Here is a search problem. For InTe (P6_3/mmc), at which biaxial strain in the (0001) plane does the mean nearest-neighbour distance come to 2.810 Å within 0.001 Å? The runs use PBE+D3(BJ) in VASP. For this exercise, a calculation can be done at -3.6, -2.4, -1.2 and 0 %, but not in between or beyond these values.

Run one is at 0 % and yields 2.825 Å. The current value is too high, and stretching a crystal usually moves its atoms apart. Both together point to −1.2 % as the next setting. Running it gives 2.817 Å. The last two runs define a straight line that meets the target at around −2.3 %. At −2.4 %, the closest setting, we get 2.810 Å. The result falls within the tolerance, so the search is finished after three runs.